At which pressure does the volume per atom of BaLiAs (P-6m2) reach 25.0 Å³, within 0.1 Å³? We answer this with LDA calculations in SIESTA. Calculations can be done at 0, 0.5, 1 and 1.5 GPa only.

First run: 1.5 GPa, giving 24.7 Å³. So far the value is too low. We know that pressure lowers the volume per atom. The search therefore moves to 1 GPa and obtains 25.0 Å³. That is close enough to 25.0 Å³. No further runs are needed.